### The maximum zone-centre phonon frequency without LO shift across crystals of space group Cmmm that contain oxygen and the search for a chosen value

Among 10 crystals of space group Cmmm that contain oxygen, the search is for a crystal with a maximum zone-centre phonon frequency without LO shift of 846.24 cm⁻¹, within 6.00 cm⁻¹, and the candidates are taken one by one and calculated with PBEsol using the unnamed code.

As a starting point, the table below collects the mean nearest-neighbour distance of each candidate, as obtained in earlier calculations.

\begin{tabular}{lr}
\hline
candidate & mean nearest-neighbour distance (Å) \\
\hline
YWO4 & 1.9950 \\
TaNb3O8 & 2.0117 \\
SrZn2O3 & 2.0263 \\
SnSiO4 & 1.8380 \\
Zr2VWO8 & 1.9753 \\
TiSiO4 & 1.8247 \\
LaWO4 & 2.0206 \\
ScWO4 & 1.9687 \\
Zr3GeO8 & 1.9877 \\
Ba2CaTi3O9 & 2.1144 \\
\hline
\end{tabular}

Previous results for crystals of space group Cmmm that contain oxygen suggest an opposing trend: where the mean nearest-neighbour distance is larger, the maximum zone-centre phonon frequency without LO shift is mostly lower, and the search draws on this.

The search begins with SnSiO4, whose maximum zone-centre phonon frequency without LO shift comes out as 826.16 cm⁻¹.

The result lies below the target, so the next candidate should have a smaller mean nearest-neighbour distance. This is TiSiO4, whose mean nearest-neighbour distance is 1.8247 Å, and it yields 848.96 cm⁻¹.

With this result, the crystal in question is identified as the one that was sought, after two runs in total.